# Search for a wanted ionisation energy among films that contain germanium

Among 10 films that contain germanium, the task is to find one with an ionisation energy of 5.124 eV, within 0.020 eV. The ionisation energy is calculated with r2SCAN in the unnamed plane-wave code, one candidate at a time. Structural relaxation was done in advance with PBEsol, and these calculations start from the relaxed structures.

From earlier calculations, the band gap is already known for each candidate. The values are as follows.

```
candidate         crystal structure             film  band gap (eV)
SiGe2Pb(11-20)                 P3m1            8.3 Å           0.35
SiGe2C(11-20)                  P3m1            7.0 Å           0.33
Si2Ge3Sn(11-20)                P3m1  4.0 Å, H-capped           2.30
ScGe2SbTe5(010)                  Cm            5.9 Å           1.08
Si3GeSnC3(11-20)                R3m            6.7 Å           0.40
Si4Ge3SnC2(010)                  Cm            3.6 Å           1.04
Si5Ge3C2(010)                    Cm            3.5 Å           0.72
GeTe(001)                    P4/nmm            4.4 Å           0.51
Si2GeC(11-20)                   R3m            3.4 Å           0.81
HfGeO4(101)                  I4_1/a            8.8 Å           3.97
```

The selection is guided by a trend seen in earlier results for films that contain germanium: a larger band gap mostly comes with a higher ionisation energy. The first candidate is ScGe2SbTe5(010), and its ionisation energy comes out at 4.709 eV. This is too low, so the next candidate has a larger band gap: Si2Ge3Sn(11-20), whose band gap is 2.30 eV. It gives 5.128 eV. This crystal meets the requirement, and the search ends here.